Using GPAW 26.7.0 with PBEsol, I determine at which share of Al replaced by Ga the formation energy of Al2Ru (Fddd) is -0.5535 eV/atom, to within 0.0100 eV/atom. I can run the calculations only at the following settings: 0, 25, 50, 75 and 100 %.

My first calculation is at 0 %, with a result of -0.6797 eV/atom. I began at the extreme setting of the range. That result fell short of the target, which leaves only the settings on one side. With 50 % I get -0.5768 eV/atom.

The last step went the right way, but not far enough. I go on to 75 % and obtain -0.5119 eV/atom. No available setting meets the tolerance. The target of -0.5535 eV/atom lies between the results for 50 % and 75 %, which are neighbouring settings, but neither result is close enough. The closer of the two is 50 %, at -0.5768 eV/atom. A straight line between the two results reaches -0.5535 eV/atom at about 59 %.

Below, the runs described in this protocol are given in the order in which I made them.

| share replaced (%) | formation energy (eV/atom) |
|---|---|
| 0 | -0.6797 |
| 50 | -0.5768 |
| 75 | -0.5119 |